Which thickness of a film with (11-20) faces gives MoC (WC type) the desired density of states near the Fermi level

We seek the thickness of a film with (11-20) faces that brings the density of states near the Fermi level of MoC (WC type) to 0.581 states/eV per atom. The tolerance is 0.008 states/eV per atom. Calculations use r2SCAN in GPAW. Structural relaxation was done separately, with PBEsol. Calculations are available only at 4.3, 5.8, 7.2 and 8.7 Å.

Run one uses 8.7 Å and gives 0.413 states/eV per atom.

The search began at an end of the available settings. That result falls short of the target. The next candidate is 5.8 Å, on the only side left. It yields 0.522 states/eV per atom.

Still short of the target. A run further on, at 4.3 Å, yields 0.578 states/eV per atom.

The target is reached within the tolerance. In total, three runs were made.